The goal is a volume per atom of 11.25 Å³ for TiNb2WO8 (Pm), give or take 0.01 Å³. The question is what biaxial strain in the (001) plane gets there. We use r2SCAN calculations in VASP 6.6.1 to find out. Runs were possible at a fixed set of settings only. These were -0.8, 0, +0.8 and +1.6 %.

At 0 %, the calculation gives 11.31 Å³.

The search tries -0.8 % next and gets 11.24 Å³. The reason for this choice is simple. The value was too high, and stretching a crystal usually gives it more volume.

That is within the tolerance, and the search ends.